For Zr2Hf2WC5 (R-3m), the biaxial strain in the (0001) plane was varied to bring the strain normal to the plane to -0.3 %, within 0.1 %. Each run was a PBEsol calculation in VASP 6.6.1. The only settings at which runs could be carried out were -1, -0.5, +0.5 and +1 %.

A first run was made at -1 %. It gave 0.7 %.

At this point the value was too high. From physics, a crystal that is stretched in a plane usually gets thinner across it. Following this, -0.5 % was run next and gave 0.3 %.

From a straight line through the two most recent runs, the target lay at about +0.25 %. The next run was made at +0.5 %, the nearest available setting, and gave -0.3 %.

Since this lay within the tolerance, no further runs were needed, and three runs had been made in total.